The objective is to find, among 15 crystals of space group Imm2, a crystal whose maximum zone-centre phonon frequency without LO shift is 1317.0 cm⁻¹ within 20.0 cm⁻¹. Each candidate is calculated separately with PET-MAD-S 1.6 in UPET.

For each candidate, the mean nearest-neighbour distance is already known from previous calculations and is listed below.

| candidate | mean nearest-neighbour distance (Å) |
|---|---|
| AlGa2Sb2As | 2.57 |
| AlIn2AsN2 | 2.08 |
| LaZn2Si2 | 2.59 |
| Al2InAsP2 | 2.43 |
| BaZn2Si2 | 2.73 |
| Al5As3P2 | 2.41 |
| Si2Sn | 2.44 |
| Zn2HgSeS2 | 2.40 |
| NaNO2 | 1.55 |
| Ga2BP3 | 2.11 |
| GaIn2As2N | 2.35 |
| Ga2SbAsP2 | 2.45 |
| Al3AsP2 | 2.38 |
| Al2Ga2InN5 | 1.95 |
| Mg3CdHgSe5 | 2.60 |

Earlier results for crystals of space group Imm2 show that those with a larger mean nearest-neighbour distance mostly have a lower maximum zone-centre phonon frequency without LO shift. This guides the choice of the next candidate.

The first candidate is BaZn2Si2, whose maximum zone-centre phonon frequency without LO shift comes out as 283.9 cm⁻¹. The result lies below the target, so NaNO2 is taken next because of its smaller mean nearest-neighbour distance of 1.55 Å. It gives 1329.1 cm⁻¹. This crystal meets the target of 1317.0 cm⁻¹ within the tolerance and is the one sought.